## Finding the biaxial strain in the (001) plane that gives Mg3Zn2CdO6 (Cm) a chosen volume per atom

For Mg3Zn2CdO6 (Cm) I look for the biaxial strain in the (001) plane at which the volume per atom comes to 12.533 Å³, within 0.020 Å³, using PBEsol calculations in SIESTA 5.4.2. Keep in mind that the only settings I am able to compute are -2, -1, 0, +1 and +2 %.

My first calculation is at +2 %. It gives 12.840 Å³. Since the value is too high and stretching a crystal usually gives it more volume, I shift to 0 %. The result there is 12.649 Å³. A straight line through the last two runs reaches the target at about −1.2 %. The nearest setting available is −1 %, which gives 12.536 Å³. The result lies within the tolerance of the target, so I am done after three runs.

The table below lists all the runs I have just described, in the order in which I made them.

| strain (%) | volume per atom (Å³) |
|---|---|
| 2 | 12.840 |
| 0 | 12.649 |
| −1 | 12.536 |